### Searching among films that contain sulfur for a given electron affinity

Among 11 films that contain sulfur, we look for one whose electron affinity is 4.3 eV, allowing 0.1 eV. Each candidate's electron affinity is calculated in turn using PBE in SIESTA 5.4.2. All structures had been relaxed with r2SCAN before the properties were calculated with a different method. We begin from the band gaps obtained in earlier calculations, shown for each candidate in the table that follows.

| candidate | crystal structure | film | band gap (eV) |
|---|---|---|---|
| BaTeS2(100) | P-42_1m | 14.4 Å | 1.21 |
| NaLuS2(11-20) | R-3m | 5.8 Å | 1.72 |
| ZnCdSeS(11-20) | R3m | 10.0 Å | 1.74 |
| KYS2(11-20) | R-3m | 6.1 Å | 1.71 |
| Cs2S3(100) | Cmc2_1 | 7.6 Å | 1.81 |
| Zn2SeS(11-20) | P3m1 | 5.8 Å | 2.94 |
| BaSnS2(010) | P2_1/c | 12.5 Å | 1.98 |
| CuSbS2(100) | Pnma | 15.0 Å | 0.25 |
| ZnHg2TeS2(100) | Imm2 | 8.6 Å | 1.49 |
| BiS2(001) | C2/m | 13.2 Å | 1.22 |
| Zn5TeSe2S2(100) | Imm2 | 6.0 Å | 1.82 |

To decide which candidate to try, we rely on earlier results for films that contain sulfur, in which those with a larger band gap mostly have a smaller electron affinity.

The first candidate is KYS2(11-20), whose electron affinity comes out at 2.2 eV.

That is too low, so the next candidate should have a smaller band gap: CuSbS2(100), with 0.25 eV, which gives 4.8 eV.

That is too high, so the next candidate should have a larger band gap: BaTeS2(100), with 1.21 eV, which gives 4.0 eV.

After three runs, the search stops without finding the crystal it was meant to find. The rule behind the search and the values obtained so far place the wanted band gap between 0.25 eV and 1.21 eV, but no remaining candidate has a band gap in that range. Of the crystals computed, BaTeS2(100) came closest, with 4.0 eV.